The search covers 10 crystals of space group I-4m2 that contain sulfur. Target: a longitudinal speed of sound of 4.16 km/s, within 0.07 km/s. Each candidate is calculated in turn, with Stillinger-Weber in LAMMPS 22 Jul 2025. The mean atomic mass of all candidates is already at hand:

| candidate | mean atomic mass (u) |
|---|---|
| Zn3Se2S | 64.4 |
| Hg5Se4S | 135.1 |
| Hg3TeS2 | 132.2 |
| Cd7Se2S5 | 78.9 |
| Cd3Hg2SeS4 | 94.6 |
| Hg7Se2S5 | 123.0 |
| Zn2HgSe2S | 86.9 |
| Zn7Se2S5 | 55.4 |
| Zn2HgS3 | 71.3 |
| Zn5TeSe2S2 | 67.7 |

Earlier results cover crystals of space group I-4m2 that contain sulfur. In these, the longitudinal speed of sound is mostly lower where the mean atomic mass is higher. The search uses this as a guide. The search starts with Cd7Se2S5. The result is 4.63 km/s. Too high. Zn2HgSe2S, with a higher mean atomic mass of 86.9 u, comes next. It yields 4.14 km/s. This is the crystal sought. The search ends.